The question here is at which biaxial strain in its plane the minimum direct gap of ScTeCl (single layer) reaches 2.384 eV, within 0.009 eV. We answer it with calculations using HSEsol in VASP 6.6.1. All crystal structures were first relaxed with PBEsol, and the calculations were then done on those structures. Calculations are available only at the following settings: 0, +1, +2 and +3 %.

At +2 %, the first run gives 2.449 eV. The result is above the target. A single run does not tell us the direction, so a second one follows at +3 %, giving 2.506 eV. A linear estimate from the last two runs puts the target near +0.9 %. We use the closest available setting, +1 %, and get 2.389 eV. Since this is within the tolerance, the search is complete.